# Searching over the shear strain between [010] and [001] to reach a target mean nearest-neighbour distance for ZrTiPb2O6 (Imm2)

The task was to find the shear strain between [010] and [001] that brought the mean nearest-neighbour distance of ZrTiPb2O6 (Imm2) to 2.051 Å, within 0.001 Å. Each run was a PET-OMat-S+D3(BJ) calculation done in UPET 0.3.1. We restricted ourselves to 0, +1.5, +3 and +4.5 %, because no calculations could be carried out at any other setting.

We began with a run at 0 %, which gave 2.046 Å.

We had started at one end of the range, and the result there was already too low. Because no setting lay further out on that side, the search could only continue in the other direction. The next run used +1.5 % and returned 2.051 Å.

That result fell within the tolerance of the target, and we ended the search after two runs.